Target: a mean nearest-neighbour distance of 2.100 Å for TiNbVN3 (Imm2), to within 0.001 Å, by varying the biaxial strain in the (100) plane. Calculations were done with MACE-MPA-0 in MACE. The settings open to us are limited to 0, +1.5, +3 and +4.5 %.

The first run, at 0 %, gives 2.093 Å. The current value is too low. As stretching a crystal usually moves its atoms apart, +3 % is the sensible next step, and it gives 2.104 Å. From the last two runs, a linear estimate gives roughly +1.9 %. The run at +1.5 %, the closest available, yields 2.100 Å. Close enough to 2.100 Å, so the search is complete.